The aim is to find the share of Hg replaced by Ag at which the lattice parameter a of ScZrHg6 (P-6m2) reaches 6.299 Å, within 0.003 Å. Calculations with PBEsol in the unnamed plane-wave code are used to answer this. Calculations are available only at the settings 0, 16.7, 83.3 and 100 %.

A first calculation at 83.3 % gives a value of 6.006 Å. The value is below the target, and one result alone does not indicate the direction to go. A second run at 16.7 % gives 6.290 Å. A further step in the same direction is needed, as the target was not yet reached. At 0 %, the result is 6.304 Å. No available setting meets the tolerance. The settings 0 % and 16.7 % are neighbours, and the target of 6.299 Å lies between their results, but neither result is close enough. The closer of the two is 0 %, with 6.304 Å. A straight line between the two results reaches the target at about 6 %.